## Adjusting strain along [0001] under uniaxial stress to reach a target transverse strain in Sb2TeSe2 (R-3m)

For Sb2TeSe2 (R-3m), we look for the strain along [0001] under uniaxial stress that gives a transverse strain of -0.509 % within 0.050 %. The transverse strain is calculated with rVV10, using VASP. Only the following settings can be used in a run: -2, -1, +1 and +2 %.

We start at -1 %. The result is 0.270 %. The next run uses +1 % and gives -0.249 %. This choice follows from two facts: the value so far is too high, and a crystal that is stretched in one direction usually shrinks across it. The linear estimate from the last two runs is about +2.0 %. At +2 %, the nearest available setting, the result is -0.478 %. The value is close enough to the target of -0.509 %, so no further run is needed.